Which of 13 crystals with the spinel structure reaches an elastic constant C12 of 49.4 GPa within 4.0 GPa? We answer this by calculating each candidate in turn with r2SCAN in VASP.

The table below lists the mean nearest-neighbour distance of every candidate from earlier calculations.

| candidate | mean nearest-neighbour distance (Å) |
|---|---|
| Zr2SiN4 | 1.937 |
| MgAl2O4 | 1.919 |
| Mg2SnO4 | 2.002 |
| Y2CdSe4 | 2.726 |
| Ge2SiN4 | 1.850 |
| SiSn2N4 | 1.923 |
| Mg2SiO4 | 1.778 |
| HgAl2Se4 | 2.583 |
| Cr2CdSe4 | 2.562 |
| Al2CdSe4 | 2.581 |
| Hf2SiN4 | 1.928 |
| In2CdSe4 | 2.690 |
| MgGa2O4 | 1.977 |

The search draws on earlier results for crystals with the spinel structure, in which the elastic constant C12 is mostly lower where the mean nearest-neighbour distance is larger. We begin with SiSn2N4, which gives 143.7 GPa. Too high. The next candidate, In2CdSe4, has a larger mean nearest-neighbour distance (2.690 Å) and yields 55.3 GPa. The result exceeds the target. We therefore pick Y2CdSe4, whose mean nearest-neighbour distance is larger at 2.726 Å, and obtain 49.4 GPa. With this result the search finds its crystal and stops after three runs.